# Finding a crystal with a wanted defect formation energy among lead vacancies

This part looks for a crystal among 14 lead vacancies whose defect formation energy is 2.14 eV, with a tolerance of 0.20 eV. Candidates are calculated one after the other with r2SCAN, using the unnamed plane-wave code. The table below lists the outward shift of the neighbours of each candidate, taken from earlier calculations.

```
candidate    crystal structure                                       defect  mean outward shift of neighbours (Å)
Pb7TeSe5S                  R3m   Pb vacancy (site 5 of 7), cell of 41 atoms                                  0.09
Pb4TeS3                   Amm2   Pb vacancy (site 1 of 3), cell of 31 atoms                                  0.03
Si2Pb3C                  I-4m2  Pb vacancy (next to 4 Si), cell of 29 atoms                                 -1.13
Mg3Pb4Se4S3                R3m   Pb vacancy (site 1 of 4), cell of 41 atoms                                  0.07
Ti2SnPb3O9                  Cm   Pb vacancy (3-fold site), cell of 44 atoms                                  0.14
SiGe2Pb                 Pmn2_1                 Pb vacancy, cell of 31 atoms                                 -0.36
GePb3C2                   P3m1   Pb vacancy (next to 1 C), cell of 23 atoms                                 -0.10
GePb2                    I-4m2  Pb vacancy (next to 4 Ge), cell of 29 atoms                                 -0.90
Pb7TeSeS5                  R3m   Pb vacancy (site 4 of 7), cell of 41 atoms                                  0.11
ScTaPb2O6                 Amm2                 Pb vacancy, cell of 29 atoms                                  0.24
SnPb6Se6S                  R3m   Pb vacancy (site 3 of 6), cell of 41 atoms                                  0.08
GePb4C3                  P-4m2   Pb vacancy (next to 4 C), cell of 31 atoms                                  0.08
CrPb2O5                   C2/m   Pb vacancy (3-fold site), cell of 31 atoms                                  0.42
SnPb3Se4                 Pm-3m                 Pb vacancy, cell of 31 atoms                                  0.01
```

Among lead vacancies, a larger outward shift of the neighbours has mostly been found together with a higher defect formation energy in earlier results, so this helped decide which candidate to try next.

Starting with the Pb vacancy in GePb2, the defect formation energy comes out as 1.61 eV.

The result lies below the target, so the Pb vacancy in SiGe2Pb is tried next, as its outward shift of the neighbours is larger (-0.36 Å). It gives 1.86 eV.

The last two results give a straight line. The target lies at an outward shift of the neighbours of about 0.24 Å. Of the candidates left, the Pb vacancy in ScTaPb2O6 is closest (0.24 Å). It gives 4.43 eV.

Since the result is above the target, a crystal with a smaller outward shift of the neighbours is chosen next. This is the Pb vacancy in SnPb3Se4, whose outward shift of the neighbours is 0.01 Å, and it gives 2.30 eV.

With this value inside the tolerance, this crystal is the one that was looked for.